Search over biaxial strain in the (001) plane for a chosen strain normal to the plane of NbAs (I4_1md)

At which biaxial strain in the (001) plane does the strain normal to the plane of NbAs (I4_1md) come to -0.8 %, within 0.2 %? This was answered with PBEsol calculations in GPAW. Runs were possible only at -2, -1, +1 and +2 %.

The first run, at +2 %, gave -2.1 %. The value so far was too low. Since a crystal that is stretched in a plane usually gets thinner across it, the next run used -1 %, which gave 1.1 %. A straight line through the two latest runs gave about +0.8 % for the target, so the next run was at +1 %, the closest available. It gave -0.9 %. That met the target of -0.8 % within the tolerance, which closed the search.